There are 10 crystals of space group R32 to choose from, and the aim is a formation energy of −2.069 eV/atom, within 0.100 eV/atom. Each candidate's formation energy is computed separately at the PBE level in GPAW.

The table below lists the mean nearest-neighbour distance of each candidate, taken from calculations carried out previously.

| candidate | mean nearest-neighbour distance (Å) |
|---|---|
| BaSc2HfO6 | 2.07 |
| VMo2N3 | 2.13 |
| AlGaO3 | 1.93 |
| AlB2As3 | 2.05 |
| Na3W5 | 2.61 |
| VCrO3 | 1.99 |
| VCr2N3 | 2.03 |
| SrSc2SnO6 | 2.05 |
| VW2N3 | 2.15 |
| Ba3Al3Si2Ge | 2.86 |

Earlier results for crystals of space group R32 show that those with a larger mean nearest-neighbour distance mostly have a higher formation energy, and this guides the choice of candidate. We begin with VW2N3, which gives −0.519 eV/atom. As the result exceeds the target, the next candidate should have a smaller mean nearest-neighbour distance. AlGaO3, with 1.93 Å, yields −2.365 eV/atom. Joining the last two results by a straight line suggests a mean nearest-neighbour distance near 1.97 Å. Among those left, VCrO3 (1.99 Å) is the nearest and gives −2.042 eV/atom. This is the crystal that was looked for, and no further candidates need be examined.